## Searching over strain along [100] under uniaxial stress for a target density in Ti2SiGe (P2/m)

For Ti2SiGe (P2/m), we look for the strain along [100] under uniaxial stress that gives a density of 5.32 g/cm³ (within 0.01 g/cm³). Calculations with PBE in the unnamed code will tell us. The available settings are -3.6, -2.4, -1.2 and 0 %. No values in between can be computed here.

The first run is at 0 %. It gives 5.29 g/cm³. Physics tells us that stretching a crystal usually lowers its density. The value is too low, so we step to −2.4 %. The result is 5.35 g/cm³. Draw a straight line through the last two runs. It reaches the target at about −1.2 %. The nearest available setting is −1.2 %. It gives 5.32 g/cm³. That is within the tolerance, so the search ends.